We search 11 crystals that contain magnesium for one with a bulk modulus of 44.7 GPa, give or take 4.0 GPa, running MACE-MPA-0 in MACE 0.3.16 for one candidate at a time. Earlier calculations give the formation energy for each candidate, listed in the table below.

| candidate | structure | formation energy (eV/atom) |
|---|---|---|
| LaMg2Mn | P4/mmm | 0.14 |
| Mg3CdHg4O8 | Pm | -1.29 |
| MgInPO5 | P2_1/c | -2.36 |
| MgZnGeO4 | Imma | -2.03 |
| Mg3Cd3Se4S2 | Cm | -0.97 |
| MgHgSi2S6 | R3 | -0.52 |
| Mg4TiSiO8 | F-43m | -2.95 |
| MgZn3Cd4O8 | P1 | -1.49 |
| MgZn4O5 | P6_3mc | -1.81 |
| Mg2Mn4SeS5 | P3m1 | -0.81 |
| CaMgS2 | R-3m | -1.78 |

Within crystals that contain magnesium, earlier results show that a higher formation energy mostly means a lower bulk modulus. The search relies on this rule for these crystals only.

Starting candidate MgZn3Cd4O8. Result: 105.9 GPa. We need a lower value and turn to LaMg2Mn, with a higher formation energy of 0.14 eV/atom. It returns 32.2 GPa. Since the value is too low, we try Mg2Mn4SeS5, which has a lower formation energy (-0.81 eV/atom). Result: 47.4 GPa. This crystal fits 44.7 GPa, so the search closes after three runs.